Among 14 crystals that contain tin, which one has a bulk modulus of 86 GPa to within 5 GPa? I find out by calculating candidates one by one with PET-MAD-S 1.6, in UPET. The volume per atom of each candidate is known from earlier calculations and is listed below.

| candidate | structure | volume per atom (Å³) |
|---|---|---|
| Si22SnC | Amm2 | 19.6 |
| Sn2Te2SeS | Pm | 29.6 |
| ZrTi2SnS8 | C2/m | 21.9 |
| CuPdSnSb | P3m1 | 19.7 |
| Sn2INF4 | Pmmm | 22.8 |
| Si4Ge7Sn3 | R3m | 24.5 |
| CdAg2Sn | P2_1/m | 20.1 |
| TiSn3S8 | R-3m | 22.9 |
| SnSiO4 | Cmmm | 9.9 |
| SiSn | wurtzite | 27.4 |
| CaSnO3 | cubic perovskite | 13.0 |
| Hg2GeSnSb3P | P1 | 30.7 |
| Si21Ge2Sn | Cmm2 | 22.1 |
| ZnSn3Te4 | Pm-3m | 30.3 |

In earlier results for crystals that contain tin, crystals with a larger volume per atom mostly had a lower bulk modulus. I rely on this when picking the next candidate.

Beginning with SnSiO4, I get 253 GPa. Too high. I therefore pick SiSn, whose volume per atom is larger at 27.4 Å³, and obtain 59 GPa. A linear estimate from the last two results places the target near a volume per atom of 25.0 Å³. The closest remaining candidate is Si4Ge7Sn3 (24.5 Å³). It gives 64 GPa. Drawing a straight line through the two latest results, I expect the target at a volume per atom of roughly 11.7 Å³. Among those left, CaSnO3, at 13.0 Å³, is nearest, and I obtain 165 GPa. The value exceeds the target. Next comes ZrTi2SnS8, with a larger volume per atom of 21.9 Å³, and it gives 48 GPa. A straight line through the last two results puts the target at a volume per atom of about 19.0 Å³. Of the candidates left, Si22SnC comes nearest with 19.6 Å³, and it gives 89 GPa. With this result the crystal matches the target, and I stop.